**Identification of a crystal with a target volume per atom among crystals that contain scandium**

Which of the 13 crystals that contain scandium has a volume per atom of 23.3 Å³? A result within 0.4 Å³ is accepted, and the volume per atom is obtained for each candidate separately from MACE-MPA-0 calculations in MACE 0.3.16. Below, each candidate is listed together with its known mean atomic mass.

| candidate | mean atomic mass (u) |
|---|---|
| LaScTa2O8 (Cm) | 56.15 |
| ScIr6AsP3 (P-6) | 124.19 |
| LiScHf2O6 (Pmm2) | 50.49 |
| ScZr3 (Cu3Au type) | 79.66 |
| YSc2BiO6 (P-6m2) | 48.38 |
| Sc4AlCu3 (Im-3m) | 49.68 |
| Ce2YScO6 (P3m1) | 51.01 |
| Y2Sc4As3Te3 (P-1) | 80.43 |
| LiScPb2O6 (P-31m) | 56.23 |
| ScTaSbP (P-6m2) | 94.66 |
| ScBiSO2 (I4mm) | 63.60 |
| Sr2ScBiO6 (R-3) | 52.52 |
| Sc2AsPO8 (I-4m2) | 26.98 |

For crystals that contain scandium, earlier results indicate that the volume per atom is mostly larger where the mean atomic mass is higher. This trend is used in choosing the next candidate.

A first calculation is made for Y2Sc4As3Te3, giving 24.4 Å³. Since the result exceeds the target, the next candidate should have a lower mean atomic mass. ScZr3 is chosen (79.66 u), and 23.1 Å³ is obtained. The search is concluded here, as this crystal gives the required value.